### The biaxial strain in its plane that gives LaZrBr2 (single layer) a chosen film height

The target is a film height of 6.632 Å for LaZrBr2 (single layer), within 0.008 Å. The setting to vary is biaxial strain in its plane. Each run uses PBE in GPAW 26.7.0. The settings at which a calculation may be performed are restricted to 0, +1.2, +2.4 and +3.6 %.

The first run is at 0 %. It gives 6.683 Å.

The first value was too high. It came from a setting at the end of the range. Every other setting lies on the same side. We try +1.2 % and get 6.628 Å.

This result is within the tolerance. In total the search used two runs.